Candidates: 9 crystals that contain silicon. Wanted: a minimum direct gap of 0.312 eV, allowing 0.060 eV. Each is calculated in turn with PBEsol in GPAW. Before these runs the structures were relaxed with a different method, r2SCAN.

Known mean atomic mass for all candidates:

\begin{tabular}{lrr}
\hline
candidate & structure & mean atomic mass (u) \\
\hline
Si5GeSn2 & Cmm2 & 56.3 \\
Y2Si2S7 & C2/m & 41.7 \\
Hf3Si5C8 & P-4 & 48.2 \\
SiGeP2O & P2\_1 & 35.7 \\
SiGe & Pmm2 & 50.4 \\
TiSi2O6 & C2 & 22.2 \\
Zr3Si5C8 & P-4 & 31.9 \\
Si3SnC2 & P321 & 37.8 \\
Ti3Si5C8 & P-4 & 23.8 \\
\hline
\end{tabular}

In earlier results for crystals that contain silicon, a smaller minimum direct gap was mostly found together with a higher mean atomic mass. This steers the choice. Started with Ti3Si5C8. Its minimum direct gap comes out at 0.935 eV. That is above the target. Moved to a higher mean atomic mass with Zr3Si5C8, at 31.9 u. Result: 0.298 eV. Match found: this is the crystal that was looked for. Search closed.